Which of 12 crystals of space group R-3m has a mean nearest-neighbour distance of 2.6486 Å, within 0.0300 Å? We calculate the mean nearest-neighbour distance for one candidate at a time, with r2SCAN in VASP.

Each candidate comes with a known mean atomic mass, listed below.

| candidate | mean atomic mass (u) |
|---|---|
| B6Sb | 27 |
| BiOF | 81 |
| Ba2TeS | 109 |
| Zr2Nb2MoC5 | 52 |
| ZnGeO2 | 43 |
| MnPt | 125 |
| NaAgCl2 | 50 |
| Al | 27 |
| GaIr | 131 |
| Al2CO | 20 |
| Mg2SeS | 40 |
| Zr2AlRh4Pb | 104 |

Earlier results for crystals of space group R-3m show that those with a higher mean atomic mass mostly have a larger mean nearest-neighbour distance. We use this to guide the choice.

ZnGeO2 goes first. It gives 2.2291 Å. We need a higher value, so we move to a higher mean atomic mass. BiOF has 81 u and gives 2.3261 Å. Below the target. Next comes Ba2TeS, with a higher mean atomic mass of 109 u. It gives 3.3194 Å. This is too high. So we pick a crystal with a lower mean atomic mass: Zr2AlRh4Pb, with 104 u. It gives 2.6471 Å. Target met: Zr2AlRh4Pb yields 2.6471 Å. This takes four runs.